We search 10 niobium-doped crystals for a change in volume per atom of −0.594 %, within 0.100 %, calculating one candidate after another with SevenNet-l3i5+D3(BJ) in SevenNet 0.13.0. Here is the distance to the site's neighbours of each candidate, as found in earlier calculations.

| candidate | crystal structure | defect | mean distance to neighbours (Å) |
|---|---|---|---|
| Hf2Se3S | P3m1 | Nb-doped, cell of 24 atoms | 2.5775 |
| Hf2TeSeS2 | Pm | Nb-doped, cell of 24 atoms | 2.6478 |
| LaYTa2O8 | P2 | Nb-doped, cell of 24 atoms | 2.0555 |
| InSe | P6_3/mmc | Nb-doped, cell of 32 atoms | 2.5216 |
| HfSnSeS3 | P3m1 | Nb-doped, cell of 24 atoms | 2.5665 |
| Ti2SiGeO8 | Immm | Nb-doped, cell of 36 atoms | 1.9969 |
| ZnS | P6_3mc | Nb-doped, cell of 32 atoms | 2.4098 |
| Mo2TeSe3 | Pmn2_1 | Nb-doped, cell of 24 atoms | 2.6467 |
| Li2ZrTeO6 | R3 | Nb-doped, cell of 40 atoms | 2.0112 |
| TaAs | I4_1md | Nb-doped, cell of 36 atoms | 2.6137 |

The choice follows a trend seen for niobium-doped crystals. Earlier results show that a larger distance to the site's neighbours mostly comes with a smaller change in volume per atom.

Starting with Nb-doped ZnS, we get 1.420 %.

Too high. We move to a larger distance to the site's neighbours and take Nb-doped Hf2TeSeS2, with 2.6478 Å, which gives −2.000 %.

A straight line through the last two results puts the target at a distance to the site's neighbours of about 2.5500 Å. The nearest remaining candidate is Nb-doped HfSnSeS3, at 2.5665 Å, and it gives −1.774 %.

That is too low, so the next pick has a smaller distance to the site's neighbours: Nb-doped InSe, at 2.5216 Å. It gives −0.626 %.

The search stops with this crystal, since it is the one we were looking for.